For V3Ga (Pm-3n), I'm looking for the pressure that gives a lattice parameter a of 4.71 Å ± 0.01 Å, using PBEsol in SIESTA. The settings we could run are 0, 4, 8 and 16 GPa. Nothing in between was computed.

First run at 0 GPa: 4.74 Å. Pressure usually shortens the lattice parameters. Given that the value is too high, 8 GPa is the sensible next setting, and it gives 4.68 Å. A linear estimate gives about 4.0 GPa. The closest available setting is 4 GPa, with 4.71 Å. Good enough. The search ends here, after three runs in total.

Here are all the runs described above, in the order they were made.

\begin{tabular}{lr}
\hline
pressure (GPa) & a (Å) \\
\hline
0 & 4.74 \\
8 & 4.68 \\
4 & 4.71 \\
\hline
\end{tabular}